Using r2SCAN+rVV10 in VASP, I look for the pressure at which the band gap of TaAsF8 (Cmmm) equals 2.952 eV, within 0.002 eV. All calculations start from structures relaxed with another method, PBE+D3(BJ). For this exercise, runs are possible at 0, 0.5, 1, 1.5 and 2 GPa only.

I begin with 1.5 GPa, which yields 2.903 eV. I am below the target and do not yet know in which direction to go. At 2 GPa I get 2.857 eV. The linear estimate from the last two runs is about 0.97 GPa. I use 1 GPa, the nearest available setting, which gives 2.930 eV. Drawing a straight line through the last two results, I expect the target near 0.70 GPa. I run the closest available setting, 0.5 GPa, and get 2.945 eV. I moved in the right direction but fell short, so the next run is at 0 GPa, further on. It gives 2.957 eV. Neither 0 GPa nor 0.5 GPa gives a result within the tolerance, although they are neighbours and 2.952 eV lies between their results. There is no setting in between to try. The closest is 0 GPa, at 2.957 eV, and a straight line between the two results suggests about 0.21 GPa.